We want the density of NdMg (P4/mmm) to come to 4.721 g/cm³, give or take 0.006 g/cm³, and we look for the biaxial strain in the (001) plane that does this. Each run is a PET-OMat-S calculation in UPET. Keep in mind that runs are possible only at -2, -1, 0, +1 and +2 %.

We start at 0 % and obtain 4.752 g/cm³. At this point the value is too high. Recall that stretching a crystal usually lowers its density. Following this, we move to +1 %, which gives 4.723 g/cm³. With this, we are within the tolerance of the target, and no further runs are needed.